For AgGaS2 (I-42d), which share of Ga replaced by Al gives a volume per atom of 21.245 Å³, within 0.020 Å³? We answer this with calculations in VASP, using r2SCAN. Runs are possible at 0, 25, 50, 75 and 100 % and at no other settings.

The search starts at 0 %. The result there is 21.494 Å³. With the first setting already at the limit of the range and its result too high, every remaining candidate lies on one side. Next in line is 50 %, with a result of 21.322 Å³.

Drawing a straight line through the last two results, we expect the target at about 72 %. The nearest setting we can use is 75 %. It gives 21.243 Å³. The value lies inside the tolerance, so the search finishes with three runs.